**Matching a required longitudinal speed of sound within a set of crystals of space group Amm2**

This entry documents a search among 11 crystals of space group Amm2 for a longitudinal speed of sound of 4.95 km/s (tolerance 0.10 km/s), evaluating candidates individually with PET-OMat-S in UPET.

The following table gives the known mean atomic mass for all candidates.

```
candidate,mean atomic mass (u)
MnFeNi9Pt,69.51
ZrMnNi2,65.89
Ti3WSi8,46.01
Mn3Ru3Ge2,76.66
TiCo4Ir2W,106.48
Ta2Nb3CN4,70.87
NbWSi4,64.85
La2Zn6Ge2Sn,84.92
Fe8Te6SeS,82.71
Fe6CoPt,73.64
ZrTi9Ge6,59.86
```

The choice of candidate is guided by earlier results for crystals of space group Amm2: where the mean atomic mass is higher, the longitudinal speed of sound is mostly lower.

MnFeNi9Pt is taken first. Its longitudinal speed of sound comes out as 5.50 km/s. As the result exceeds the target, the next candidate should have a higher mean atomic mass. Mn3Ru3Ge2, with 76.66 u, yields 4.89 km/s. With this result the target of 4.95 km/s is met within the tolerance, and this crystal is therefore the answer.